### Crystals with the wurtzite structure: locating a crystal by its formation energy

The aim is to find, among 9 crystals with the wurtzite structure, one with a formation energy of -1.4763 eV/atom (tolerance 0.0500 eV/atom). Each candidate is calculated in turn with PBE+D3 in CP2K. Known volumes per atom from earlier calculations, per candidate:

| candidate | volume per atom (Å³) |
|---|---|
| BP | 11.56 |
| LuS | 25.57 |
| CdTe | 35.35 |
| InAs | 29.15 |
| HgTe | 35.77 |
| ZnO | 12.31 |
| GeSn | 30.00 |
| GaN | 11.72 |
| InP | 26.11 |

Among crystals with the wurtzite structure, a larger volume per atom has mostly gone with a higher formation energy in earlier results, so the search uses that.

Starting with CdTe, the formation energy comes out as -0.4168 eV/atom.

That is above target. Next is ZnO, with a smaller volume per atom of 12.31 Å³. Result: -1.4541 eV/atom.

That is close enough to -1.4763 eV/atom to be within the tolerance, so this crystal is the one sought.